## LuCo2 (cubic Laves): reaching a set in-plane stress by adjusting biaxial strain in the (001) plane

The question for LuCo2 (cubic Laves) is at which biaxial strain in the (001) plane its in-plane stress reaches -2.048 GPa, within 0.200 GPa. I am answering it with MACE-MPA-0 calculations in MACE. My runs are restricted to -1.6, -0.8, +0.8 and +1.6 %.

At +1.6 % I get 1.870 GPa. The value so far was too high. Since more stretching needs more tensile stress, I moved to +0.8 %, on the side this points to, and obtained 0.947 GPa. The linear estimate from the last two runs is about -1.80 %. At -1.6 %, the nearest setting I can use, the result is -2.142 GPa. That is close enough to the target of -2.048 GPa, and the search ends here.